Determination of the biaxial strain in the (001) plane yielding a specified minimum direct gap for TiSnPb2O6 (Pmm2)

For TiSnPb2O6 (Pmm2), the biaxial strain in the (001) plane that brings the minimum direct gap to 1.553 eV within 0.020 eV was sought through calculations with LDA in CP2K. The geometries were taken from an earlier relaxation with PBE. The settings available for the runs are limited to -1.6, -0.8, 0, +0.8 and +1.6 %.

The first run, at 0 %, gave 1.719 eV. As the value was too high and the direction of change was not yet known, a second run was made at +1.6 %. It gave 1.549 eV.

The value agrees with the target of 1.553 eV within the tolerance, and the search was therefore stopped after two runs. By interpolation between the runs, a value of exactly 1.553 eV would be reached at about +1.562 %.